Objective: identify which of 11 films with (11-20) faces that contain tin has an electron affinity of 2.64 eV, within 0.04 eV. The electron affinity is calculated with r2SCAN in VASP 6.6.1, one candidate at a time.

For each candidate, band gap is already available from earlier calculations:

```
candidate,crystal structure,film,band gap (eV)
GeSn2Te2Se(11-20),P3m1,6.4 Å,0.7
SnPb4TeS4(11-20),R3m,4.2 Å,1.6
Ge3Sn2C(11-20),P3m1,3.9 Å,0.5
Ge3Sn2Te4Se(11-20),R3m,8.5 Å,0.8
Si3Sn(11-20),P3m1,"4.0 Å, H-capped",3.0
SnPb4Se3S2(11-20),R-3m,8.5 Å,1.2
SnPb2Se3(11-20),P-3m1,4.3 Å,1.5
SnPbTeSe(11-20),R3m,4.4 Å,1.4
Ge2SnTe2Se(11-20),P3m1,4.2 Å,1.1
SnPbSe2(11-20),R-3m,4.3 Å,1.5
Si5Sn(11-20),P3m1,"7.9 Å, H-capped",1.4
```

For films with (11-20) faces that contain tin, earlier results show that those with a larger band gap mostly have a smaller electron affinity. The next candidate is chosen on this basis.

The first candidate is SnPbSe2(11-20), with an electron affinity of 3.31 eV. The last value is too high. Moving to a larger band gap, the next candidate is Si3Sn(11-20), with 3.0 eV. It gives 2.65 eV. This is the crystal sought, and the search ends.